Among 14 films with (001) faces that contain silver, we look for a work function of 4.330 eV, within 0.030 eV, by computing one candidate at a time with PBEsol in the unnamed code.

The following table collects the mean nearest-neighbour distance of each candidate as obtained in earlier calculations.

| candidate | crystal structure | film | mean nearest-neighbour distance (Å) |
|---|---|---|---|
| ZrHfAg(001) | – | 12 Å, Hf at the surface | 2.94 |
| CuAgSn(001) | – | 13 Å, Sn at the surface | 2.69 |
| Cu2Ag2PdSn(001) | – | 13 Å, Pd at the surface | 2.66 |
| Al2Co3Ag(001) | – | 12 Å, Ag at the surface | 2.44 |
| Ag(001) | fcc | 10.1 Å | 2.84 |
| Mg2AgHg3(001) | – | 14 Å, Ag at the surface | 2.85 |
| Ti2Ag3(001) | – | 10 Å, Ti at the surface | 2.85 |
| Zr2Ag(001) | I4/mmm | 6.0 Å | 2.94 |
| V8Ag5Pd5(001) | – | 7 Å, Ag at the surface | 2.50 |
| Al2In3Ag2(001) | – | 7 Å, Al at the surface | 2.83 |
| Cu2AgSn(001) | Cmcm | 4.4 Å | 2.63 |
| ZrAg(001) | P4/nmm | 13.1 Å | 2.86 |
| In5Ag2(001) | C2/m | 14.2 Å | 2.92 |
| In3Ag2Sn2(001) | – | 7 Å, Sn at the surface | 2.93 |

The choice of candidates follows a trend seen in earlier results for films with (001) faces that contain silver. In these, a larger mean nearest-neighbour distance usually comes with a smaller work function.

In3Ag2Sn2(001) comes first, with a calculated work function of 4.049 eV. To bring the value up, we move to Ag(001), which has a smaller mean nearest-neighbour distance (2.84 Å). Its result is 4.320 eV. The value matches the target of 4.330 eV within the tolerance, so this crystal ends the search after two runs.